Pressure needed to reach a target volume per atom in CdPbTeSe (R3m)

Using PBEsol in GPAW, we determine at which pressure the volume per atom of CdPbTeSe (R3m) comes to 26.07 Å³, within 0.10 Å³. For this question, results exist at 0, 1.5, 3, 4.5 and 6 GPa only.

Run one is made at 0 GPa. It gives 27.42 Å³. Because pressure lowers the volume per atom, a result that is too high tells us which side to search on. The next run uses 1.5 GPa and gives 26.74 Å³. A linear estimate from the last two results puts the target near 3.0 GPa. We run the closest available setting, 3 GPa, and obtain 26.14 Å³. This meets the target within the tolerance, and the search stops after three runs.